Finding the strain along [11-20] under uniaxial stress at which AlGaPN (P3m1) reaches a target volume per atom

We want the strain along [11-20] under uniaxial stress at which AlGaPN (P3m1) has a volume per atom of 15.090 Å³. A tolerance of 0.010 Å³ is allowed. The runs use MACE-MPA-0+D3(BJ) in MACE 0.3.16. The setting is limited to a fixed set. It can take -3, -2, -1 and 0 %, and nothing in between.

The search begins at -1 %, where the value is 15.232 Å³.
We try -3 % next, because the value is too high and stretching a crystal usually gives it more volume. The run gives 15.097 Å³.
That is close enough to 15.090 Å³. We stop here.